Task: set the pressure so that the lattice parameter a of CsAu (CsCl type) is 3.873 Å, within 0.020 Å. Method: PET-OMat-S+D3(BJ). Program: UPET. Runs are possible only at 0, 2, 4 and 8 GPa.

The first run, at 0 GPa, gives 4.245 Å. Result so far: too high. From physics, pressure usually shortens the lattice parameters. The search therefore continues with 4 GPa, which gives 3.986 Å. Right direction, too short a step. Next run further on, at 8 GPa: 3.860 Å. The target 3.873 Å is met within the tolerance. The search ends here. Interpolating between runs, the setting for exactly 3.873 Å is about 7.59 GPa.